Finding the biaxial strain in the (001) plane at which ZrHfO4 (Pc) reaches a given mean nearest-neighbour distance

The task is to determine at which biaxial strain in the (001) plane the mean nearest-neighbour distance of ZrHfO4 (Pc) comes to 2.067 Å within 0.001 Å. Each run is a PBEsol calculation in the unnamed plane-wave code. In this exercise the calculations can be carried out only at the settings -1, -0.5, 0, +0.5 and +1 %, so the answer must be chosen from among these values.

A first calculation at +1 % yields 2.072 Å. At this stage the value is too high. It is known that stretching a crystal usually moves its atoms apart, and so the setting 0 % should bring the value closer to the target. The run gives 2.062 Å. From a linear estimate through the last two runs, the target should lie near +0.50 %. The closest setting on offer is +0.5 %, which gives 2.067 Å. That settles it: +0.5 % gives 2.067 Å, which meets the target of 2.067 Å after three runs.